## Search over share of Ga replaced by B for a target density in GaP (wurtzite)

We looked for the share of Ga replaced by B at which GaP (wurtzite) has a density of 3.4 g/cm³, to within 0.1 g/cm³, using PBEsol+D3 in GPAW. Only the settings 0, 33.3, 50, 83.3 and 100 % were available for the runs.

At 33.3 %, the first calculation gave 4.0 g/cm³. Too high. With only one point the direction was unclear, so we ran a second calculation at 50 %, which gave 3.9 g/cm³. Still short of the target, though moving the right way. We went on to 83.3 %, which gave 3.4 g/cm³. That result met the target of 3.4 g/cm³, and no further runs were made.